The question is at which biaxial strain in the (10-10) plane the strain normal to the plane of AlGaSbP (R3m) reaches -1.962 %, within 0.200 %. Calculations with PBEsol in the unnamed code answer it. Each run must use one of the settings -3, -1.5, +1.5 and +3 %.

The first run, at +1.5 %, gives -0.924 %.

The result up to now is too high. The relevant fact is that a crystal that is stretched in a plane usually gets thinner across it. This points toward +3 %. At +3 % the value is -1.856 %.

The tolerance is met. The search is complete after two runs.